Which of 13 gallium vacancies has a defect formation energy of 2.41 eV, within 0.30 eV? The candidates are calculated one by one with PBE in the unnamed code. The table below gives, for each candidate, the outward shift of the neighbours from earlier calculations.

```
candidate     crystal structure                                      defect  mean outward shift of neighbours (Å)
Al4Ga4Sb5As3                 Cm  Ga vacancy (site 2 of 4), cell of 31 atoms                                  -0.2
AlGa3In2N6                 P3m1  Ga vacancy (site 1 of 3), cell of 35 atoms                                   0.3
AlGaBAs3                   P3m1                Ga vacancy, cell of 23 atoms                                  -0.2
YGa2N3                     P3m1  Ga vacancy (site 1 of 2), cell of 23 atoms                                   0.3
GaInS3                      R3c                Ga vacancy, cell of 29 atoms                                   0.1
Ga4AsP3                    Amm2  Ga vacancy (next to 4 P), cell of 31 atoms                                  -0.1
GaBO3                      R-3c                Ga vacancy, cell of 39 atoms                                   0.1
Al2Ga3As5                   R3m  Ga vacancy (site 2 of 3), cell of 39 atoms                                  -0.2
GaAlP2                   Pmn2_1                Ga vacancy, cell of 31 atoms                                  -0.1
GaF3                       R-3c                Ga vacancy, cell of 31 atoms                                   0.0
GaInN2                       Cm  Ga vacancy (site 2 of 3), cell of 35 atoms                                   0.3
GaInAs2                    Amm2  Ga vacancy (site 2 of 2), cell of 31 atoms                                  -0.2
Ga8AuSb                      C2  Ga vacancy (3-fold site), cell of 29 atoms                                  -0.1
```

In earlier results for gallium vacancies, the outward shift of the neighbours and the defect formation energy mostly rise together: a larger outward shift of the neighbours goes with a higher defect formation energy. This is used to select candidates.

The first candidate is the Ga vacancy in Ga4AsP3, whose defect formation energy comes out as 4.21 eV. With the value too high, the Ga vacancy in Al4Ga4Sb5As3 is chosen next for its smaller outward shift of the neighbours of -0.2 Å. Its result is 2.36 eV. The search is complete, since this crystal meets the target, 2.41 eV.